The task was to set the biaxial strain in the (010) plane so that Hf2SiSnO8 (Cmm2) had a band gap of 2.520 eV, within 0.020 eV. Calculations with PBE in CP2K answered it. We could run the calculations at -1.5, -0.75, 0, +0.75 and +1.5 % and at no other settings.

We started at +1.5 %. The result was 2.402 eV. The first run had used the setting at one end of the range. Its result was too low. Only settings on one side were left. The next was +0.75 %. It gave 2.528 eV. This lay within the tolerance of the target, so we stopped. The runs, interpolated, put exactly 2.520 eV at about +0.798 %.